To find the share of Si replaced by Ge at which the lattice parameter a of Si3N4 (Fd-3m) comes to 8.288 Å within 0.030 Å, we ran PBEsol calculations in VASP. Calculations could be set up at 0, 16.7, 66.7, 83.3 and 100 % and at no other settings.

At 0 %, the first calculation gave 7.747 Å. After the first run at the end of the range gave too low a value, the only settings left were on one side of it. We ran 16.7 % next. The result was 7.841 Å. A straight line through the last two runs reached the target at about 96 %. The nearest available setting was 100 %, which gave 8.287 Å. That result met the target of 8.288 Å, and no further runs were made.

The runs described above are collected in the following table, in the order they were made.

```
share replaced (%)  a (Å)
0                   7.747
16.7                7.841
100                 8.287
```